# The share of In replaced by Al at which GaIn3P4 (Pm) reaches the wanted estimated Vickers hardness

In this part we want to find the share of In replaced by Al at which the estimated Vickers hardness of GaIn3P4 (Pm) reaches 6.7 GPa, within 0.2 GPa. To answer this we ran calculations with PET-MAD-S 1.6 in UPET 0.3.1. The calculations could be done at 0, 33.3, 66.7 and 100 % only.

The run at 0 % comes out at 5.3 GPa. The value from the first run, at the extreme setting, was too low. With only one direction left to go, we moved on to 33.3 %. This run gave 5.8 GPa. Drawing a straight line through the last two results puts the target near 93 %, so we ran the closest available setting, 100 %, and got 7.3 GPa. A linear estimate based on the last two runs gives about 73 %. We ran 66.7 %, as close to that as possible, and obtained 6.4 GPa. The target of 6.7 GPa lies between the results for 66.7 % and 100 %, which are neighbouring settings, but neither result is within the tolerance. The closest one is 66.7 % with 6.4 GPa. A straight line between the two results would reach the target at about 78 %.